At which biaxial strain in the (11-20) plane does the mean nearest-neighbour distance of Al2SbP (R3m) come to 2.426 Å? We accept results within 0.002 Å. The calculations use PBEsol in VASP. The runs are limited to -2.4, -1.6, -0.8 and 0 %.

The first result, at 0 %, is 2.450 Å. The value so far is too high. We know that stretching a crystal usually moves its atoms apart. So the next run used -1.6 %. It gave 2.426 Å. This is within the tolerance, and the search is finished.